Which biaxial strain in the (110) plane gives ZrO2 (P4_2/nmc) an effective electron mass of 0.811 mₑ, within 0.004 mₑ? Calculations with revPBE in FLEUR MaX-R8.1 will tell us. For the structures, we used ones already relaxed with PBE, a separate method from the one used here. Here the choice is fixed in advance: a run is possible at -3.6, -2.4, -1.2 and 0 % and at no other setting.

Starting with 0 %, the result is 0.824 mₑ. Look at where we started: an end of the range, and the value was already too high. Only one direction is left, so we go to -1.2 %, which gives 0.808 mₑ. That is within the tolerance, so we stop.